### Locating the biaxial strain in the (001) plane at which KMgSb (P4/nmm) attains a given maximum zone-centre phonon frequency without LO shift

We sought the biaxial strain in the (001) plane at which the maximum zone-centre phonon frequency without LO shift of KMgSb (P4/nmm) reaches 264.9 cm⁻¹ to within 0.6 cm⁻¹, using PET-OMat-S calculations in UPET. Runs are available at -3, -2, -1 and 0 % and at no other settings.

The search started at 0 %, where the value obtained was 257.4 cm⁻¹. An extreme setting was used for the first run, and its value fell short of the target. The remaining candidates therefore all lay to one side of it. Moving to -2 % gave 264.8 cm⁻¹. With this value inside the tolerance, the search was concluded.